## Target formation energy: candidates from crystals that contain zirconium

The question is which of 11 crystals that contain zirconium has a formation energy of -3.31 eV/atom, to within 0.10 eV/atom. The formation energy is calculated for one candidate at a time with r2SCAN in the unnamed plane-wave code.

From earlier work, the mean nearest-neighbour distance of each candidate is as follows.

| candidate | structure | mean nearest-neighbour distance (Å) |
|---|---|---|
| Zr4NbN5 | R-3m | 2.27 |
| ZrC | zinc blende | 2.20 |
| BaCaZr2O6 | I-42m | 2.20 |
| Zr4As3N | Pm-3m | 2.65 |
| Sr2ZrNbO6 | I4/m | 2.15 |
| BaZrAg2Te4 | Cmm2 | 2.84 |
| Sr4Zr2HfTiO12 | P4/m | 2.14 |
| ZrTi2N3 | Immm | 2.13 |
| ZrHf2TiN4 | C2/m | 2.21 |
| ZrHfNbVO8 | I-4 | 1.95 |
| KZr2BiO6 | C2/m | 2.10 |

As a guide: in earlier results for crystals that contain zirconium, a larger mean nearest-neighbour distance usually came with a higher formation energy.

First up is Sr4Zr2HfTiO12, which gives -3.56 eV/atom.

Below target, hence a candidate with a larger mean nearest-neighbour distance: ZrC, with 2.20 Å, giving -0.46 eV/atom.

By a linear estimate the target sits at a mean nearest-neighbour distance of about 2.14 Å, so the next candidate is Sr2ZrNbO6, with 2.15 Å, the nearest of those left. Result: -3.31 eV/atom.

This crystal meets the target of -3.31 eV/atom, so no further candidates need checking.